The search is for one of 12 crystals that contain boron with a volume per atom of 20.1 Å³, give or take 0.2 Å³. Each candidate is calculated in turn with r2SCAN+D3(BJ) in VASP 6.6.1. What we already know is the mean atomic mass of each crystal:

| candidate | mean atomic mass (u) |
|---|---|
| GaBAsP (R3m) | 47 |
| AlBP2 (P-4m2) | 25 |
| AlB3Sb4 (C2/m) | 68 |
| AlB3As4 (C2/m) | 45 |
| Al3B3AsN5 (Cm) | 22 |
| B4AsN3 (P-6m2) | 20 |
| AlBN2 (P-4m2) | 16 |
| Al3B3SbN5 (Cm) | 25 |
| ScB3N4 (Imm2) | 17 |
| InB4As2N3 (Cm) | 35 |
| AlB2N3 (P-6m2) | 15 |
| Sc2AlB3N6 (P3m1) | 19 |

Among crystals that contain boron, a higher mean atomic mass has mostly gone together with a larger volume per atom in earlier results. That helps decide which candidate to try. Our first calculation, for GaBAsP, gives 16.7 Å³. That falls short of the target, which points to a higher mean atomic mass. The choice is AlB3Sb4, with a mean atomic mass of 68 u, and it comes out at 20.0 Å³. So this is the crystal we set out to find, and it took two runs to get there.